# A search of crystals that contain germanium for a given maximum zone-centre phonon frequency without LO shift

The task is to find, among 15 crystals that contain germanium, one with a maximum zone-centre phonon frequency without LO shift of 452.2 cm⁻¹, within 30.0 cm⁻¹. Candidates are calculated one by one with PET-OMat-S in UPET 0.3.1. Earlier calculations give the volume per atom for each candidate. The values are listed below.

| candidate | volume per atom (Å³) |
|---|---|
| ZrPdGe (half-Heusler) | 19.59 |
| Pd4Si3Ge (Pm) | 15.46 |
| ZrHfGe2O8 (P422) | 10.50 |
| Ni3PtSiGe (P3m1) | 12.33 |
| MnNiPdGe (F-43m) | 13.66 |
| MgGeSnS3 (P3m1) | 21.09 |
| VGe2B (P3m1) | 15.43 |
| GeSnSe2 (R-3m) | 25.20 |
| LiGeBO4 (I-4) | 10.35 |
| Zr10Ge7 (P-31m) | 19.67 |
| Cd7Ge (P4/mmm) | 22.63 |
| CuGeTe2 (P4/mmm) | 23.68 |
| Si5Ge7 (C2) | 20.16 |
| Ni2SiGe (Pm) | 12.42 |
| Ge4SnPb (P3m1) | 29.18 |

We rely on a trend seen in crystals that contain germanium. There, the maximum zone-centre phonon frequency without LO shift is mostly lower when the volume per atom is larger. The trend applies only to crystals that contain germanium.

Ge4SnPb is calculated first and gives 239.4 cm⁻¹.

The result is below the target, so we pick a crystal with a smaller volume per atom. This is CuGeTe2, with 23.68 Å³. It yields 100.5 cm⁻¹.

With CuGeTe2, the value went the wrong way. The volume per atom alone does not decide the outcome. We go on. Since the result is too low, the next choice is VGe2B, with a smaller volume per atom of 15.43 Å³. The calculation gives 447.6 cm⁻¹.

The search ends with VGe2B, at 447.6 cm⁻¹, after three runs.